Using AM05 in VASP, I searched for the biaxial strain in the (001) plane at which the calculated density of GaInP2 (P-4m2) equals 4.42 g/cm³ to within 0.01 g/cm³. Calculations can be carried out only at the following settings: -2, -1, 0, +1 and +2 %.

I began at 0 % and obtained 4.50 g/cm³. Given that stretching a crystal usually lowers its density, and that the value so far was too high, the appropriate next setting was +1 %. At this setting I found 4.46 g/cm³. The last two runs, joined by a straight line, point to about +2.0 %. At +2 %, the closest available setting, I obtained 4.42 g/cm³. With this value inside the tolerance, I stopped the search after three runs in total.